Searching crystals of two elements for a chosen density

Which of 12 crystals of two elements has a density of 3.2 g/cm³, within 0.5 g/cm³? The density is calculated with LDA in VASP 6.6.1, one candidate at a time.

The mean atomic mass of every candidate is known beforehand:

| candidate | mean atomic mass (u) |
|---|---|
| AgAu (WC type) | 152 |
| InF (zinc blende) | 67 |
| BAs (rock salt) | 43 |
| CsO2 (Cmmm) | 55 |
| MoTe2 (P2_1/m) | 117 |
| Pd3Re (Cu3Au type) | 126 |
| SnO2 (P6_422) | 50 |
| TiO2 (CdI2 type) | 27 |
| Si7C (Cm) | 26 |
| MgO2 (R-3m) | 19 |
| HgPt (P4/mmm) | 198 |
| AlP (wurtzite) | 29 |

In crystals of two elements, as earlier results show, the density mostly rises with the mean atomic mass: a higher mean atomic mass goes with a higher density. This guides the search.

First comes MoTe2, with a density of 8.1 g/cm³.

Too high. The search moves to a lower mean atomic mass and takes InF (67 u). Its result is 4.8 g/cm³.

A straight line through the last two results puts the target at a mean atomic mass of about 43 u. Of the remaining candidates, BAs comes nearest, with 43 u, and gives 6.1 g/cm³.

Contrary to the rule of thumb, BAs takes the value away from the target. So the mean atomic mass does not settle everything. The search proceeds. Since the value is too high, MgO2 is chosen next for its lower mean atomic mass, 19 u. It gives 3.3 g/cm³.

That settles it: this is the crystal that was looked for.